The aim is to find the biaxial strain in the (001) plane at which SnPb3O4 (I4mm) has an effective hole mass of 1.489 mₑ, to within 0.060 mₑ. Calculations were performed with rev-vdW-DF2 using Quantum ESPRESSO 7.5. Calculations are available only at the following settings: -2.4, -1.2, 0 and +1.2 %.

The first run, at 0 %, gives 2.692 mₑ. The value is too high, and a single point does not indicate the direction of change. A second run at +1.2 % gives 2.714 mₑ.

The change went in the wrong direction. The search therefore turns to −1.2 %, which gives 2.311 mₑ. The last step moved in the right direction but not far enough. The next run, at −2.4 %, gives 1.448 mₑ. As the result falls within the tolerance, the search is complete.